In this exercise, the strain along [001] under uniaxial stress is varied until the transverse strain of Be4CdTe5 (I-4m2) lies within 0.050 % of −0.249 %. The transverse strain is calculated with PBEsol in VASP 6.6.1. Keep in mind that calculations are possible at -1.6, -0.8, +0.8 and +1.6 % only.

We start at +1.6 % and obtain −0.510 %.

So far the result is too low, and it is known that a crystal that is stretched in one direction usually shrinks across it. The search therefore continues with −0.8 % and obtains 0.268 %.

Next, a linear estimate from the last two runs gives about +0.79 %, so the run is made at +0.8 %. It gives −0.259 %.

That is close enough to −0.249 % to lie within the tolerance, so the search stops after three runs.